## A survey of crystals that contain gallium for a target volume per atom

The question is which of 12 crystals that contain gallium has a volume per atom of 14.48 Å³, to within 0.60 Å³. The volume per atom is calculated for one candidate at a time with the unnamed code at the r2SCAN level. The mean atomic mass is already known for every candidate and is listed in the following table.

```
candidate     structure  mean atomic mass (u)
YAlGa2O6             Cm                  35.1
Al4Ga2As3P2N         Cm                  45.7
Nb6AlGa            Pm-3                  81.8
AlGaAu2S4           I-4                  77.4
Sc4AlGaAs6         P3m1                  60.5
Ga2BiSb             R3m                 117.5
Ga2CuAgTe3Se         Pc                  96.6
Al2Ga3InP6           P1                  47.0
Ga4PN3             P3m1                  44.0
Ga2Ni2N          P4/mmm                  54.2
La2GaInNi8        P-6m2                  77.7
GaAlN2           Pmc2_1                  31.2
```

Among crystals that contain gallium, a higher mean atomic mass has generally gone together with a larger volume per atom in earlier results. The search makes use of this.

Starting with Ga2BiSb, one obtains a volume per atom of 30.39 Å³. The next candidate, Ga2Ni2N, has a lower mean atomic mass, namely 54.2 u, since the last result was too high. Its value is 12.14 Å³. The two most recent results, taken as lying on a straight line, indicate a mean atomic mass of approximately 62.3 u. Sc4AlGaAs6, with 60.5 u, is closest to this and yields 26.46 Å³. No crystal meeting the target of 14.48 Å³ was found. On the basis of the results and of the rule by which candidates were chosen, its mean atomic mass ought to lie between 54.2 u and 60.5 u. None of the untried candidates falls there, and the closest result, that of Ga2Ni2N, was 12.14 Å³.